What biaxial strain in the (111) plane gives PbSe (rock salt) a strain normal to the plane of −0.5 %, within 0.1 %? MACE-MPA-0 calculations in MACE 0.3.16 provide the answer. The choice is limited to -1, -0.5, +0.5 and +1 %, since runs are possible only there.

At −1 %, the first run gives 1.1 %.

−0.5 % comes next and gives 0.5 %. It was chosen because the value so far is too high and a crystal that is stretched in a plane usually gets thinner across it.

A straight line through the last two runs reaches the target at about +0.33 %. The nearest available setting, +0.5 %, gives −0.5 %.

That is close enough to −0.5 %. The search needed three runs in all.